Which of 10 crystals of space group R3 has a band gap of 4.94 eV, within 0.10 eV? The band gap is calculated with HSE06 in VASP, one candidate at a time. Before the property calculations, each structure was relaxed with r2SCAN. The candidates and their known mean atomic mass:

| candidate | mean atomic mass (u) |
|---|---|
| Mg2TiSnO6 | 31.12 |
| TiZn2SnO6 | 39.33 |
| LiTa2AgS6 | 66.91 |
| ScAl2GaS6 | 36.10 |
| Hf2InCuO6 | 63.13 |
| Sc2GaInO6 | 37.04 |
| LiTa2AgO6 | 57.27 |
| AlGa5N6 | 38.30 |
| Al2GaInS6 | 43.09 |
| LiTa2AgSe6 | 95.05 |

In earlier results for crystals of space group R3, mean atomic masses and band gaps mostly move in opposite directions: a higher mean atomic mass, a smaller band gap. The selection follows this trend.

1. The calculation for TiZn2SnO6, the first candidate, yields 4.38 eV.
2. The value falls short of the target, so the next candidate has a lower mean atomic mass. Mg2TiSnO6, at 31.12 u, gives 4.91 eV.

That is the crystal sought. Search complete after two runs.